Target: a lattice parameter c of 10.256 Å ± 0.020 Å for ZrHfTi2O8 (Pmm2). The setting varied is pressure, and each run is a MACE-MPA-0+D3(BJ) calculation in MACE 0.3.16. The available settings are limited to 0, 2.5, 5 and 7.5 GPa.

Starting at 0 GPa, the value obtained is 10.417 Å.

It is known that pressure usually shortens the lattice parameters. As the value at this point was too high, 5 GPa was chosen next and returned 10.223 Å.

As the target is bracketed by 0 GPa and 5 GPa, a calculation at the intermediate setting 2.5 GPa follows, giving 10.310 Å.

The search closes with no setting found. 5 GPa gives the closest result, 10.223 Å, and is one of the two neighbouring settings 2.5 GPa and 5 GPa whose results bracket 10.256 Å. Joining those results with a straight line gives about 4.1 GPa for the target.